At which strain along [110] under uniaxial stress does the band gap of GeO2 (rutile) come to 4.03 eV, within 0.01 eV? This is answered with calculations in the unnamed code, using B3LYP. All structures had already been relaxed with r2SCAN. This is a different method from the one used for the values. The available settings are limited to -2, -1, 0, +1 and +2 %.

A first calculation at 0 % yields 3.96 eV. The value so far is too low. The direction of change is not yet known. A run at +2 % is made to find it. It gives 3.84 eV. A straight line through the last two runs reaches the target at about −1.2 %. The nearest available setting is −1 %. It gives 4.03 eV. This value, 4.03 eV at −1 %, lies within the tolerance. The search ends here after three runs.